The question was which share of Si replaced by Hf brings the lattice parameter b of TiSi3O8 (Immm) to 6.046 Å, give or take 0.040 Å. I answered it with PBEsol runs in Quantum ESPRESSO 7.5. The calculations can only be done at 0, 33.3, 66.7 and 100 %, so those are the values to pick from.

At 66.7 %, the result was 6.570 Å.

That was above the target, and one run can't show the direction. A second run at 100 % gave 6.745 Å.

Wrong direction. I went to the other side, to 0 %, and got 6.027 Å.

This lies within the tolerance of the target. The search took three runs.

Interpolating between runs, exactly 6.046 Å would be reached at about 2.3 %.